For Ga4In2Se3S3 (Cm), the lattice parameter b should come to 3.7529 Å, within 0.0080 Å. Calculations with PBE+D3(BJ) in VASP determine the share of Ga replaced by Si needed. Calculations are available only at the following settings: 0, 8.33, 12.5 and 25 %.

Starting at 8.33 %, the run gives 3.7782 Å. The result exceeds the target. A second run at 25 %, needed to find the direction, yields 3.9505 Å. The result moved the wrong way, so the next run is at 0 %, on the other side. It yields 3.7577 Å. Here the result meets the tolerance, and the search ends.